This search concerns 14 crystals of three elements, of which one with an effective hole mass within 0.08 mₑ of 1.05 mₑ is to be found. Each candidate is evaluated separately in GPAW with PBEsol. Values of band gap from earlier calculations are given for all candidates in the following table.

```json
[
  {"candidate": "RbKS3", "structure": "Cmc2_1", "band gap (eV)": 1.254},
  {"candidate": "Ta2ZnO6", "structure": "P4_2/mnm", "band gap (eV)": 2.820},
  {"candidate": "NaTlO2", "structure": "R-3m", "band gap (eV)": 0.695},
  {"candidate": "TiZnI6", "structure": "R-3", "band gap (eV)": 0.390},
  {"candidate": "GeSnO4", "structure": "P2_1/m", "band gap (eV)": 1.301},
  {"candidate": "Ca2ZnO3", "structure": "P-6m2", "band gap (eV)": 1.468},
  {"candidate": "LuNiP", "structure": "half-Heusler", "band gap (eV)": 0.528},
  {"candidate": "PbZrO3", "structure": "P4mm", "band gap (eV)": 2.075},
  {"candidate": "Al4BSb5", "structure": "Imm2", "band gap (eV)": 0.385},
  {"candidate": "SiSnS3", "structure": "R3c", "band gap (eV)": 0.762},
  {"candidate": "LiInS2", "structure": "I-42d", "band gap (eV)": 2.165},
  {"candidate": "RbSnAs", "structure": "P6_3mc", "band gap (eV)": 0.330},
  {"candidate": "Zn6SeS5", "structure": "P3m1", "band gap (eV)": 1.575},
  {"candidate": "RbInS2", "structure": "I-42d", "band gap (eV)": 1.850}
]
```

For crystals of three elements, earlier results indicate that the effective hole mass is mostly larger where the band gap is larger. The candidates are chosen on this basis.

RbKS3 was calculated first and yielded 2.47 mₑ. As the last result is too high, RbSnAs, with a smaller band gap (0.330 eV), was calculated next and gave 0.26 mₑ. A straight line through the last two results put the target at a band gap of about 0.660 eV. Of the remaining candidates, NaTlO2 came nearest (0.695 eV) and gave 1.10 mₑ. This crystal reproduces 1.05 mₑ within the tolerance and is therefore the one that was looked for.